### Which pressure sets the volume per atom of ZnAg (CsCl type) to a given value

Calculations with PBEsol in the unnamed code were used to find the pressure at which the volume per atom of ZnAg (CsCl type) is 14.27 Å³, within 0.07 Å³. Only -2, -1, 0, 0.3, 0.7, 1.5, 3, 5, 7.5 and 10 GPa can be run, and nothing in between.

A first run at 0 GPa yields 15.15 Å³. The last value is too high, and pressure lowers the volume per atom. The next setting is therefore 5 GPa, with a result of 14.57 Å³. A straight-line estimate through the last two runs gives about 7.59 GPa. Running the nearest setting, 7.5 GPa, yields 14.32 Å³. That is within the tolerance of the target, so the search stops here after three runs.